## Search for the biaxial strain in the (001) plane that gives LaAlGe (I4_1md) the wanted volume per atom

Calculations with PBEsol (VASP) were used to establish which biaxial strain in the (001) plane brings the volume per atom of LaAlGe (I4_1md) to 22.76 Å³, with a tolerance of 0.06 Å³. Runs are restricted to 0, +1.2, +2.4 and +3.6 %.

Starting at +3.6 %, the calculation yields 23.96 Å³.

Given that stretching a crystal usually gives it more volume, and that the value so far is too high, the next setting is +1.2 %. It gives 23.18 Å³.

A straight line through the last two runs reaches the target at about -0.1 %. The nearest available setting is 0 %, which gives 22.80 Å³.

Since this is within the tolerance, no further runs are needed, and the search is complete after three runs.